The question is which of the 10 crystals of space group Cm reaches a volume per atom of 15.074 Å³ within 0.800 Å³. Each candidate gets its own calculation with MACE-MPA-0 in MACE. The mean atomic mass of each candidate is already known:

```
candidate,mean atomic mass (u)
Si3Ge4Sn,61.7
Mg3PbTe2Se2,86.7
MgZnCdO3,41.7
Al2Ga4Sb3P3,65.9
Ti2NiMo3,73.7
AlGa4In3Sb8,101.5
Al8In2Sb5P5,60.5
BaSrTiPbO6,57.6
Zn4Cd3CuO8,49.4
ZnPb3Se2S2,113.6
```

Earlier results on crystals of space group Cm give a trend. Where the mean atomic mass is higher, the volume per atom is mostly larger. The choice of candidate follows it.

1. The first calculation, for Zn4Cd3CuO8, gives 13.859 Å³.
2. The result lies below the target. Next is BaSrTiPbO6, with a higher mean atomic mass of 57.6 u. It gives 14.189 Å³.
3. A straight line through the last two results puts the target at a mean atomic mass of about 79.6 u. Of the candidates left, Ti2NiMo3 is closest, at 73.7 u. It gives 15.258 Å³.

This is the crystal sought. The search took three runs.